Here the task is to find which biaxial strain in its plane gives WMoTe2S2 (single layer) a minimum direct gap of 1.06 eV, within 0.05 eV, and PBEsol calculations in GPAW do the work. Keep in mind, though, that runs are possible at 0, +1.2, +2.4 and +4.8 % and nowhere in between.

First we try 0 %. That gives 1.42 eV. The first run lay at the limit of the available settings, and its value is too high. Of the settings left, +1.2 % is taken next. The result is 1.30 eV. Since the last step went the right way without reaching the target, +2.4 % is next, and it gives 1.17 eV. Right direction, not enough distance, so we push on to +4.8 %, which gives 0.94 eV. No available setting reaches the target. Between +2.4 % and +4.8 %, which are neighbours, the results straddle 1.06 eV without either landing within the tolerance. The closer result belongs to +2.4 %, at 1.17 eV, and if we draw a straight line between the two points, the target falls at about +3.5 %.